Let us find, among 11 films that contain titanium, one whose density of states near the Fermi level is 0.406 states/eV per atom within 0.020 states/eV per atom. We calculate the candidates one by one with PBE in Quantum ESPRESSO 7.5.

We start from the mean nearest-neighbour distance of the candidates, which earlier calculations provide:

| candidate | crystal structure | film | mean nearest-neighbour distance (Å) |
|---|---|---|---|
| TiTaO4(010) | Cmmm | 13.6 Å | 1.98 |
| ZrTiNbN3(010) | Imm2 | 4.4 Å | 2.16 |
| TiVC2(11-20) | R-3m | 9.0 Å | 2.02 |
| Ti2BrN(11-20) | P-6m2 | 6.2 Å | 2.18 |
| TiW4(0001) | R-3m | 13.8 Å | 2.65 |
| Ti3Sn(001) | Cmcm | 4.7 Å | 2.74 |
| Ti2SiC(100) | P2_1/m | 9.3 Å | 2.21 |
| HfTiN(100) | Pmn2_1 | 7.9 Å | 2.06 |
| TiC(110) | rock salt | 4.6 Å | 2.13 |
| ZrTiC2(001) | – | 9 Å, Zr at the surface | 2.15 |
| TiN(001) | rock salt | 6.4 Å | 2.06 |

Among films that contain titanium, a larger mean nearest-neighbour distance has mostly gone with a higher density of states near the Fermi level in earlier results, which tells us where to look.

We start with TiC(110), which gives 0.517 states/eV per atom.

Too high a result points to a smaller mean nearest-neighbour distance, and HfTiN(100), at 2.06 Å, is calculated next, yielding 0.845 states/eV per atom.

So HfTiN(100) did not behave as the rule of thumb predicts. The mean nearest-neighbour distance does not tell the whole story, but we continue the search. Since the result exceeds the target, the next candidate has a smaller mean nearest-neighbour distance. This is TiTaO4(010) (1.98 Å), which gives 0.416 states/eV per atom.

The result is close enough, so the search can stop here with this crystal.